Goal of this search: a lattice parameter a of 5.8144 Å for SrS (rock salt), with a tolerance of 0.0100 Å. The setting varied is pressure. Calculations use LDA in SIESTA. Each run must use one of the listed settings. These are 0, 2, 4, 6 and 8 GPa.

Run one is at 0 GPa. It yields 5.9268 Å. Here the result is too high. It is known that pressure usually shortens the lattice parameters. Following this, we try 4 GPa. It yields 5.8089 Å. Close enough. The target of 5.8144 Å is reached, and the search ends after two runs.